**Tuning the longitudinal speed of sound of ZrC (rock salt) through the share of Zr replaced by Nb**

To find the share of Zr replaced by Nb that gives ZrC (rock salt) a longitudinal speed of sound of 8.59 km/s (within 0.02 km/s), I ran Quantum ESPRESSO with PBEsol at several settings. We can only run it at 0, 25, 50 and 100 %.

The starting point was 25 %, which gave 8.48 km/s. The value was too low. With one point I didn't know the direction, so I tried 100 %. That gave 8.68 km/s. A straight line through the two latest results hits the target near 66 %. The nearest setting is 50 %, and there the result was 8.59 km/s. This lies within the tolerance of the target. The search took three runs.